For ZnSnO3 (R3c), which biaxial strain in the (11-20) plane gives a band gap of 1.499 eV, to within 0.020 eV? Calculations with EV93, run in VASP 6.6.1, will tell us. Structural relaxation was done beforehand, with r2SCAN. Calculations can only be run at the following settings: 0, +1, +2 and +3 %.

A first run at 0 % yields 1.726 eV. At the extreme setting the value is too high. With no setting further out to try, the search has to continue on the opposite side, and +1 % is the next candidate. Its result is 1.612 eV. From a straight line through the two most recent points, the target lies near +2.0 %. At +2 %, the nearest available setting, the result is 1.494 eV. The target of 1.499 eV is met within the tolerance, and the search ends here.

The table below lists every run described above, in the order in which they were carried out.

```
strain (%),band gap (eV)
0,1.726
1,1.612
2,1.494
```